# Which of the crystals that contain lead comes closest to a target minimum direct gap?

Calculations with HSE06@PBE in GPAW, one candidate at a time, are used to find which of 11 crystals that contain lead has a minimum direct gap of 4.379 eV, within 0.200 eV. Before these calculations, the structures were relaxed with a different method, PBEsol. The following table gives the known mean atomic mass of each candidate.

```
candidate	structure	mean atomic mass (u)
BaZr3Pb2O9	Amm2	64.63
ZnPbTeSe	P3m1	119.79
GePbTeSe	R3m	121.60
CaHfSnPbO6	F-43m	64.05
CdPbS2	Cm	95.93
Pb4Se3S	I4/mmm	137.22
HfPbO3	Amm2	86.74
RbTlPb2I6	P4/mmm	146.56
TaAlPb2O6	P4/mmm	71.83
Li2SnPbI6	P4/mmm	110.12
KPbBr3	cubic perovskite	97.20
```

Earlier calculations on crystals that contain lead show that the minimum direct gap mostly decreases as the mean atomic mass increases. This rule, which we apply only to crystals that contain lead, guides the choice. Our first choice is Li2SnPbI6, which gives 0.921 eV. The result is below the target. The next candidate should have a lower mean atomic mass, so we take CaHfSnPbO6 (64.05 u) and obtain 4.950 eV. A straight line through the last two results puts the target at a mean atomic mass of about 70.58 u. Of the remaining crystals, TaAlPb2O6 comes nearest (71.83 u), and it gives 2.912 eV. The linear estimate from the last two results is a mean atomic mass of about 66.23 u. We take BaZr3Pb2O9, whose mean atomic mass of 64.63 u is nearest, and obtain 4.513 eV. We have found the crystal we were looking for, which ends the search.